# Which of the crystals that contain hafnium has the wanted formation energy

The task is to find, among 9 crystals that contain hafnium, one with a formation energy of -1.204 eV/atom within 0.040 eV/atom. Each candidate is calculated in turn with PBE+D3(BJ) in VASP. From earlier calculations, the candidates have the mean nearest-neighbour distances shown in the table.

```
candidate           mean nearest-neighbour distance (Å)
ZrHfSi2O8 (C2/m)                                 1.7873
HfNbSn2S8 (Cm)                                   2.5100
HfSnTe2Se2 (Pm)                                  2.7438
ZrHf3Te4Se2S2 (Cm)                               2.6681
ZrHfTa2Te8 (P2/m)                                2.8292
HfW2MoS8 (P-6m2)                                 2.4380
ZrHfSnSe6 (P3m1)                                 2.6919
Zr4Hf3TaS16 (P3m1)                               2.5370
Hf3SnSe5S3 (P3m1)                                2.6138
```

Among crystals that contain hafnium, a larger mean nearest-neighbour distance has mostly gone with a higher formation energy in earlier results, so the search uses this as a guide.

For ZrHfSnSe6, the first candidate, the calculation gives -1.012 eV/atom. Since the value is too high, the search moves to a smaller mean nearest-neighbour distance. The choice is Hf3SnSe5S3 (2.6138 Å), which gives -1.221 eV/atom. The search therefore ends here, after two runs, with the crystal that reaches -1.204 eV/atom.